There are 11 crystals that contain selenium. We need one with an effective hole mass of 0.46 mₑ within 0.04 mₑ. Each candidate is run separately with RPBE in GPAW 26.7.0. The input structures had already been relaxed using PBE.

Earlier calculations give the band gap of each candidate:

```
candidate             band gap (eV)
Li2TaNbSe6 (R3)                0.64
CsYCdTe2Se (Cmcm)              1.67
SiSe2 (I-42d)                  2.56
Pb3TeSeS (Cm)                  0.60
CsGaTeSe (Fmmm)                1.38
BiSbSe3 (Cc)                   0.74
CsInTeSe (Fmmm)                1.56
GaSbSe3 (Cc)                   1.17
Ge8Sn4Te8Se3S (P3m1)           0.56
WSe3 (P4/ncc)                  0.66
Ge8Sn4Te8SeS3 (P3m1)           0.58
```

In earlier results for crystals that contain selenium, band gap and effective hole mass mostly rise together. A larger band gap points to a larger effective hole mass. The next candidate is picked on that basis. Start: SiSe2, with an effective hole mass of 1.09 mₑ. Above target. Next candidate: CsYCdTe2Se, whose band gap is smaller at 1.67 eV. Result: 0.44 mₑ. This is the crystal in question, and the search is done.